## Which of the crystals that contain mercury has the wanted elastic constant C33

This entry looks for an elastic constant C33 of 100 GPa, to within 6 GPa, among 9 crystals that contain mercury, calculating one candidate at a time with MACE-MPA-0 in MACE 0.3.16.

From earlier runs, the mean nearest-neighbour distance of each candidate is as follows.

<table>
<tr><th>candidate</th><th>mean nearest-neighbour distance (Å)</th></tr>
<tr><td>Ta2CuHgO6 (R32)</td><td>2.08</td></tr>
<tr><td>Zn4HgSe2S3 (R3m)</td><td>2.41</td></tr>
<tr><td>Hg2SiGeN4 (P3m1)</td><td>1.93</td></tr>
<tr><td>Be3HgTe2S2 (R3m)</td><td>2.34</td></tr>
<tr><td>Mg3HgTe2SeS (P3m1)</td><td>2.65</td></tr>
<tr><td>Hg2SeS (R-3m)</td><td>2.84</td></tr>
<tr><td>ZnHgSe2 (P3m1)</td><td>2.55</td></tr>
<tr><td>ZnHg2S3 (P3m1)</td><td>2.47</td></tr>
<tr><td>Zn2Hg2SeS3 (P3m1)</td><td>2.47</td></tr>
</table>

Previous data on crystals that contain mercury link a larger mean nearest-neighbour distance to a lower elastic constant C33 in most cases, and that steers which candidate comes next.

For Hg2SeS, the first candidate, the calculated elastic constant C33 is 87 GPa.

With the value too low, ZnHgSe2 comes next for its smaller mean nearest-neighbour distance of 2.55 Å, and it gives 92 GPa.

The linear estimate from the last two results is a mean nearest-neighbour distance of about 2.09 Å. Of the crystals left, Ta2CuHgO6, at 2.08 Å, is nearest, and it gives 239 GPa.

Above target, so the next pick is ZnHg2S3, whose mean nearest-neighbour distance, 2.47 Å, is larger. Result: 99 GPa.

Close enough to 100 GPa. This crystal is the one, found after four runs.